Which of 13 crystals of space group I4/mmm reaches a mean nearest-neighbour distance of 2.5788 Å, within 0.0400 Å? To answer this, the mean nearest-neighbour distance is computed with PBE in SIESTA for one candidate at a time. For all candidates the mean atomic mass is known in advance, as the following table shows.

```
candidate  mean atomic mass (u)
Ca2ZnN2                    34.7
BaCu2S2                    65.7
Ru2W                      128.7
YSc2InAs4                  74.2
Cu2PdH2                    47.1
Sr3Ca5                     57.9
Ru3W2                     134.2
Zr2N2O                     45.3
Sc2SeO2                    40.2
Fe4CoPt3                  108.4
LuAg2                     130.2
Sr2RuS2O2                  53.2
CsBrF                      77.3
```

Earlier results for crystals of space group I4/mmm indicate that a higher mean atomic mass mostly goes with a larger mean nearest-neighbour distance, and the workflow uses this to choose among the candidates. Starting the search, Zr2N2O is calculated first and gives 2.0502 Å. The result falls short of the target, so the search moves to CsBrF, whose mean atomic mass of 77.3 u is higher. It gives 2.5992 Å. With this value the crystal meets the requirement, and no further candidates need to be calculated.